# Setting the lattice parameter a of HgS (P3_121) by pressure

Which pressure gives HgS (P3_121) a lattice parameter a of 3.8400 Å? A deviation of up to 0.0030 Å is accepted. The lattice parameter a is calculated with PBEsol in VASP. The choice of setting is limited to 0, 1, 2 and 4 GPa.

The first setting tried is 0 GPa. It yields 3.8736 Å.

So far the result is too high. We know that pressure usually shortens the lattice parameters. That points to 2 GPa, which gives 3.8385 Å. That is within the tolerance, so no further run is needed. Total: two runs.